Which of 10 crystals that contain sulfur has a band gap of 1.0 eV, within 0.1 eV? The band gap is calculated for one candidate at a time, with PBEsol+D3(BJ) in GPAW 26.7.0. Before these calculations, all structures were relaxed with PBEsol.

The table below lists the mean atomic mass of each candidate, which is already known.

| candidate | mean atomic mass (u) |
|---|---|
| Sn2SeS3 (R-3m) | 68.8 |
| ZnS (P6_3mc) | 48.7 |
| MgZn2CdS4 (P3m1) | 49.5 |
| Be4SeS3 (P-43m) | 26.4 |
| Al2GaInS6 (R3) | 43.1 |
| ZnHgSeS (P3m1) | 94.3 |
| Ge6Se7S5 (P1) | 63.8 |
| BeCdSeS (P3m1) | 58.1 |
| BeSnSeS (P3m1) | 59.7 |
| SiS2 (I-42d) | 30.7 |

Earlier results indicate that, for crystals that contain sulfur, the band gap is mostly smaller where the mean atomic mass is higher. The choice of candidates follows this pattern.

First in line is ZnHgSeS, with a calculated value of 0.0 eV. The value falls short of the target, so the next choice is Sn2SeS3, whose mean atomic mass is lower at 68.8 u. Its result is 0.7 eV. A linear estimate based on the last two results points to a mean atomic mass of about 57.9 u, and BeCdSeS, the nearest remaining candidate at 58.1 u, yields 0.9 eV. With this result, the search has found its crystal after three runs.